Task: find which of 11 crystals that contain bromine has a formation energy of -1.80 eV/atom, within 0.06 eV/atom. The formation energy is calculated for one candidate at a time with PBE in GPAW 26.7.0.

Earlier calculations give the volume per atom of each candidate:

| candidate | structure | volume per atom (Å³) |
|---|---|---|
| CsSn2Br5 | I4/mcm | 37.4 |
| Cu3Br4F2 | I4/mmm | 23.7 |
| KAs4BrO6 | P6/mmm | 19.2 |
| Tl2BrCl | P4/mmm | 31.2 |
| CrCuAsBr | R3m | 20.7 |
| Rb2SrPbBr6 | P2_1/c | 40.0 |
| Ag3BrCl2 | P-6m2 | 23.3 |
| Cu2IBr | Pmc2_1 | 26.1 |
| Mn2PBr | Cm | 20.0 |
| Cs5RbBr6 | P2/m | 41.5 |
| Rb2Pb2H5Br | P4/mmm | 24.4 |

For crystals that contain bromine, the formation energy is mostly lower where the volume per atom is larger, according to earlier results. The next candidate is chosen on this basis.

1. The first candidate is Cu3Br4F2, with a formation energy of -0.70 eV/atom.
2. Since the value is too high, the next candidate is CsSn2Br5, whose volume per atom is larger (37.4 Å³). Result: -1.16 eV/atom.
3. Too high. A candidate with a larger volume per atom is next, Cs5RbBr6 (41.5 Å³), which gives -1.84 eV/atom.

With this crystal the target -1.80 eV/atom is met, and the search ends after three runs.